**Setting the volume per atom of NbN (WC type) by varying the share of N replaced by C**

We determine the share of N replaced by C at which NbN (WC type) has a volume per atom of 10.89 Å³. The tolerance is 0.04 Å³. Calculations use r2SCAN+SOC as implemented in the unnamed code. Calculations are available only at 0, 25, 50, 75 and 100 %.

Our first run uses 50 % and returns 11.18 Å³. This is above the target. We probe a second setting, 100 %, to find the trend. The result is 11.60 Å³. A linear estimate from the last two runs points to about 15 %. We run the closest available setting, 25 %. This yields 11.00 Å³. A linear estimate places the target near 11 %. The closest available setting is 0 %. The run gives 10.86 Å³. The target, 10.89 Å³, is thus met within the tolerance. In total the search took four runs.

A complete list of runs, in order of execution, follows.

```
share replaced (%)	volume per atom (Å³)
50	11.18
100	11.60
25	11.00
0	10.86
```